Search among crystals with the cubic perovskite structure for a target minimum direct gap

Which of 11 crystals with the cubic perovskite structure has a minimum direct gap of 4.13 eV, within 0.10 eV? I calculated the minimum direct gap with LDA (VWN) in FLEUR, one candidate at a time. The crystal structures come from an earlier relaxation with PBE.

I already had the mean atomic mass for each candidate, as given below.

<table>
<tr><th>candidate</th><th>mean atomic mass (u)</th></tr>
<tr><td>CaZrO3</td><td>35.86</td></tr>
<tr><td>SrHfO3</td><td>62.82</td></tr>
<tr><td>PbTiO3</td><td>60.61</td></tr>
<tr><td>CsSnBr3</td><td>98.27</td></tr>
<tr><td>RbGeI3</td><td>107.76</td></tr>
<tr><td>BaTiO3</td><td>46.64</td></tr>
<tr><td>CaSnO3</td><td>41.36</td></tr>
<tr><td>LiCdF3</td><td>35.27</td></tr>
<tr><td>PbZrO3</td><td>69.28</td></tr>
<tr><td>SrZrO3</td><td>45.37</td></tr>
<tr><td>CsPbBr3</td><td>115.96</td></tr>
</table>

For crystals with the cubic perovskite structure, earlier results indicate that a higher mean atomic mass mostly goes with a smaller value of minimum direct gap, and I chose the candidates with this in mind. My first calculation was for CsSnBr3. The result is 0.61 eV. That is too low, so I turned next to a crystal with a lower mean atomic mass: LiCdF3, whose mean atomic mass is 35.27 u. It gives 4.06 eV. This crystal is the one I was looking for.